### Electron affinity as the selection criterion among films with (001) faces that contain chlorine

This search looked for an electron affinity of 4.21 eV, within 0.10 eV, among 8 films with (001) faces that contain chlorine. The electron affinity was computed candidate by candidate with HSE06@PBE in GPAW. The geometries came from an earlier relaxation with PBE. Earlier calculations had already given the band gap for every candidate. These values are shown in the table.

| candidate | crystal structure | film | band gap (eV) |
|---|---|---|---|
| BiSeCl(001) | Pnma | 7.8 Å | 2.48 |
| Rb5H4Cl(001) | I4/mmm | 6.2 Å | 3.66 |
| CsClO4(001) | F-43m | 16.2 Å | 7.08 |
| KSeClO3(001) | – | 7 Å, Se at the surface | 2.35 |
| KSClO3(001) | – | 7 Å, S at the surface | 3.58 |
| Cd2P3Cl(001) | C2/c | 11.3 Å | 0.42 |
| KClO4(001) | – | 7 Å, O at the surface | 7.42 |
| CsAgCl2(001) | Cmcm | 8.7 Å | 4.20 |

For films with (001) faces that contain chlorine, earlier results indicated that the electron affinity was mostly smaller when the band gap was larger. Candidates were picked on that basis.

1. The search began with KClO4(001), which gave 1.41 eV.
2. Too low. A smaller band gap was sought, and KSClO3(001), at 3.58 eV, gave 3.28 eV.
3. A straight line through the two latest results set the target near a band gap of 1.67 eV, so KSeClO3(001), at 2.35 eV, was calculated next. It gave 4.08 eV.
4. The result lay below the target. The next candidate, Cd2P3Cl(001), had a smaller band gap (0.42 eV) and gave 5.02 eV.

Across four runs, the closest result was 4.08 eV, obtained for KSeClO3(001). The search rule and these results indicated that the wanted crystal should have a band gap between 0.42 eV and 2.35 eV. None of the untried candidates fell between these values, so the search ended without a match.